Setting the volume per atom of SiGe3Sn4 (P3m1) by adjusting the biaxial strain in the (0001) plane

We want the biaxial strain in the (0001) plane at which SiGe3Sn4 (P3m1) has a volume per atom of 28.61 Å³, give or take 0.09 Å³, and find it with PET-MAD-S 1.6 in UPET 0.3.1. The runs are restricted to -1.5, 0, +1.5 and +3 %. No other settings can be used.

The first run, at +1.5 %, gives 29.23 Å³.

The value so far is too high. Since stretching a crystal usually gives it more volume, the next run moves to −1.5 %, which gives 28.01 Å³.

Drawing a straight line through the last two results puts the target at roughly 0.0 %. We therefore run at 0 %, the closest setting available, and get 28.62 Å³.

That is close enough to the target of 28.61 Å³, and the search stops after three runs.